This section searches 13 crystals of space group P6_3/mmc for a mean nearest-neighbour distance of 2.1896 Å, with a tolerance of 0.0200 Å. The mean nearest-neighbour distance of each candidate is computed in turn with CP2K at the PBE level. For all candidates the mean atomic mass is known in advance. The values are:

```
candidate,mean atomic mass (u)
Nb2InC,78
CaIn2As2,84
Pt2Si,139
Co2Si,49
Ca3BPO3,26
V3Sn,68
V2InC,57
LaCuSi,77
YScO3,36
Cu3Sn,77
Ta2InC,122
CaAuAs,104
Hf2SnC,122
```

The choice was guided by earlier results for crystals of space group P6_3/mmc, in which a higher mean atomic mass mostly comes with a larger mean nearest-neighbour distance.

The first candidate is Pt2Si, with a mean nearest-neighbour distance of 2.5200 Å. Because the result is too high, CaIn2As2 is calculated next, as its mean atomic mass of 84 u is lower. It gives 2.8068 Å. The value for CaIn2As2 is further from the target than expected from its mean atomic mass, which shows that mean atomic mass is not all that counts. Since the value is too high, the next candidate should have a lower mean atomic mass. Ca3BPO3 (26 u) is chosen and gives 1.9763 Å. From the last two results, a linear estimate gives roughly 41 u for the mean atomic mass. The candidate left that comes nearest is YScO3 (36 u). It gives 2.1926 Å. This crystal is therefore the one that was looked for.